Question: at which biaxial strain in the (001) plane does the in-plane stress of HfMoO5 (Pm) reach 3.3 GPa, within 0.7 GPa? Answered by calculations with PET-OMat-S+D3(BJ) in UPET. Settings that can be run are limited to -3, -1.5, +1.5 and +3 %.

At +3 % the first run gives 6.8 GPa. Value too high at this point. Because more stretching needs more tensile stress, the correction points toward −1.5 %. Run at −1.5 %: −3.9 GPa.

The last two runs, joined by a straight line, put the target near +1.5 %. At +1.5 %, the nearest setting, the result is 3.7 GPa. The target was 3.3 GPa, and this result is within tolerance. Done.